A wanted formation energy among crystals of space group P6_222

Which of 15 crystals of space group P6_222 has a formation energy of 0.47 eV/atom, within 0.09 eV/atom? Candidates are calculated one by one with PBE in VASP. For each candidate, earlier calculations have already given the mean nearest-neighbour distance:

| candidate | mean nearest-neighbour distance (Å) |
|---|---|
| TaAs2 | 2.81 |
| CO2 | 1.40 |
| TiO2 | 1.82 |
| SnO2 | 1.95 |
| WC2 | 2.16 |
| NbSi2 | 2.59 |
| Mg2Ni | 2.64 |
| WPb2 | 2.99 |
| WSn2 | 2.92 |
| LaZn2B | 2.37 |
| SiSe2 | 2.33 |
| SiS2 | 2.16 |
| YAl2P | 2.57 |
| TaSi2 | 2.58 |
| LaMg2B | 2.55 |

Among crystals of space group P6_222, those with a larger mean nearest-neighbour distance mostly have a higher formation energy, according to earlier results. The choice follows that. The first candidate is WPb2. Its formation energy comes out as 1.09 eV/atom. Above target, so Mg2Ni is chosen for its smaller mean nearest-neighbour distance of 2.64 Å. It yields −0.18 eV/atom. Linear estimate from the last two results: a mean nearest-neighbour distance near 2.82 Å. Of the remaining candidates, TaAs2, at 2.81 Å, comes nearest. Result: −0.09 eV/atom. Too low. A crystal with a larger mean nearest-neighbour distance comes next: WSn2, at 2.92 Å. It gives 0.52 eV/atom. This is the crystal that was looked for.